Log: lattice parameter c of AlInCu2O4 (P-6m2) as a function of pressure

Using PBEsol in VASP, I vary the pressure until the lattice parameter c of AlInCu2O4 (P-6m2) is 23.028 Å to within 0.004 Å. Runs are possible at 0, 2, 4 and 6 GPa and at no other setting.

Starting at 0 GPa, I get 23.075 Å. So far the result is too high. I know that pressure usually shortens the lattice parameters, so the next setting to try was 2 GPa. It gave 23.050 Å. Drawing a straight line through the last two points puts the target near 3.8 GPa. At 4 GPa, the nearest available, the result is 23.026 Å. Good enough: the result is within tolerance, and I made three runs in total.

All runs from this entry, in the order I carried them out, are in the table below.

```
pressure (GPa)	c (Å)
0	23.075
2	23.050
4	23.026
```